## A target mean nearest-neighbour distance among crystals of four elements

Which of these 13 crystals of four elements has a mean nearest-neighbour distance of 2.60 Å, give or take 0.03 Å? We go through them one by one, computing the mean nearest-neighbour distance with r2SCAN in VASP. We already know the mean atomic mass of all the candidates:

| candidate | mean atomic mass (u) |
|---|---|
| KScTi2O6 (Fm-3m) | 27.58 |
| HfTa2Nb2Ge5 (R3m) | 108.94 |
| YSc3In4N8 (P3m1) | 49.69 |
| Cs2GeSnBr6 (P4/mmm) | 93.66 |
| LaCN2Cl (P2_1/m) | 42.88 |
| Al4Ni2PtIr (Pmm2) | 76.58 |
| ZrHf2NbO8 (P-42m) | 55.76 |
| ScBi2S4I (P4/mmm) | 89.76 |
| MgZn5Se3S3 (P3m1) | 57.02 |
| Cd2SiGeP4 (I-4) | 56.18 |
| PtSnPbC (P3m1) | 133.25 |
| ScAl2GaAs4 (P4/mmm) | 58.54 |
| MgAg2SnSe4 (I-42m) | 84.33 |

Among earlier results for crystals of four elements, those with a higher mean atomic mass mostly have a larger mean nearest-neighbour distance, so that is what guides the choice here. The first candidate is YSc3In4N8, with a mean nearest-neighbour distance of 2.14 Å. We're below the target, so we pick Cs2GeSnBr6, whose mean atomic mass of 93.66 u is higher. That gives 3.04 Å. Following a straight line through the last two results lands at a mean atomic mass near 72.16 u. Al4Ni2PtIr, at 76.58 u, is the nearest remaining match, and it gives 2.50 Å. Drawing a straight line through the last two points, the target should sit near a mean atomic mass of 79.74 u. The closest remaining candidate is MgAg2SnSe4, at 84.33 u, which gives 2.59 Å. This is the one we wanted, and the search ends after four runs.